**Screening crystals that contain barium for a prescribed volume per atom**

Which of the 10 crystals that contain barium has a volume per atom of 12.7 Å³? A result within 0.6 Å³ is accepted, and the volume per atom is obtained for each candidate separately from PBE calculations in CP2K 2026.2.

The search is guided by the mean atomic mass, which is known for each candidate and given in the table below.

| candidate | structure | mean atomic mass (u) |
|---|---|---|
| BaCdF4 | P4/mmm | 54.3 |
| BaSrPt2P2 | P-3m1 | 112.8 |
| BaSrAl2As2 | Pm | 71.5 |
| BaCaTi2O6 | Fm-3m | 36.9 |
| BaSrSnPbO6 | I-4 | 64.7 |
| BaZrAl6 | P4/mmm | 48.8 |
| Ba2I2O | Ibam | 108.9 |
| BaSrZrSnO6 | Pmm2 | 53.1 |
| BaZrO2F2 | R3m | 49.8 |
| Ba2HfTiO6 | P4/mmm | 59.7 |

Among crystals that contain barium, a higher mean atomic mass has mostly been found to go with a larger volume per atom. The choice of candidates is guided accordingly.

The first candidate chosen is Ba2HfTiO6. Its volume per atom is calculated as 14.0 Å³.

As the result is too high, BaCdF4 is taken next, its mean atomic mass of 54.3 u being lower. The calculation gives 17.2 Å³.

The rule of thumb is not followed by BaCdF4, whose result lies further from the target. Factors other than the mean atomic mass must therefore play a part, and the search is continued. A value above the target calls for a crystal with a lower mean atomic mass. The choice falls on BaZrAl6 (48.8 u), which yields 20.9 Å³.

The result for BaZrAl6 has moved away from the target, contrary to the rule of thumb, so the mean atomic mass is evidently not all that matters. The search is nevertheless continued. Since the result exceeds the target, the next candidate should have a lower mean atomic mass. BaCaTi2O6 is chosen (36.9 u), and 12.5 Å³ is obtained.

The search is concluded here, as this crystal gives the required value.